### A screen of crystals of three elements for a chosen Debye temperature

Using PBEsol in the unnamed plane-wave code, we calculate the Debye temperature of 9 crystals of three elements one by one until a value of 718 K, within 20 K, is found.

For each candidate, the volume per atom from earlier calculations is given in the table below.

| candidate | structure | volume per atom (Å³) |
|---|---|---|
| Ti3Al2Mo | P-3m1 | 15.6 |
| ZrTi2N | Cmmm | 14.7 |
| TiVC | P4/nmm | 11.4 |
| NbMoN2 | P-6m2 | 10.3 |
| AlCuPd2 | I4/mmm | 13.4 |
| BaTiSe3 | cubic perovskite | 24.8 |
| Ti3TaSi4 | Pmm2 | 14.8 |
| Ti3MoSi4 | Pmm2 | 14.5 |
| Zn2CdO3 | Cmc2_1 | 13.0 |

Earlier results for crystals of three elements show that those with a larger volume per atom mostly have a lower Debye temperature. This tendency guides the choice among the candidates. The first candidate is Zn2CdO3, with a Debye temperature of 318 K. The result lies below the target. Moving to a smaller volume per atom, we calculate NbMoN2 (volume per atom 10.3 Å³) and find 729 K. The search thus ends with this crystal, which meets the target within the tolerance.